The task is to find, among 15 crystals of space group P3m1 that contain sulfur, a crystal whose minimum direct gap is 3.433 eV, allowing a deviation of 0.070 eV. We calculate the candidates one after another with GLLB-SC in GPAW 26.7.0. All structures had been relaxed beforehand, using r2SCAN+D3(BJ). Before we begin, we collect the known values of mean atomic mass for all candidates in a table.

| candidate | mean atomic mass (u) |
|---|---|
| Ga6In2Se5S3 | 71.2 |
| GeSnSe3S | 76.7 |
| Pt2SnSe3S3 | 93.6 |
| HfSnS4 | 70.9 |
| Ga8Se5S3 | 65.6 |
| Al2SeS | 41.2 |
| Mo4Se7S | 80.7 |
| W2TeSeS2 | 106.4 |
| Mo2Se3S | 76.8 |
| ZrHf2SeS5 | 76.4 |
| Ga3InSe3S | 74.1 |
| SnSeS | 76.6 |
| Al2Ga2Se3S | 57.8 |
| HfPtSe2S2 | 99.3 |
| Ga2SeS | 62.6 |

To choose among the candidates, we can draw on earlier results for crystals of space group P3m1 that contain sulfur. In these, crystals with a higher mean atomic mass mostly have a smaller minimum direct gap.

A first calculation is made for ZrHf2SeS5. The result is 1.985 eV. The result falls short of the target. Following the rule of thumb, we move to a lower mean atomic mass and calculate Al2SeS, whose mean atomic mass is 41.2 u. The result is 3.442 eV. This crystal meets the target within the tolerance, which concludes the search.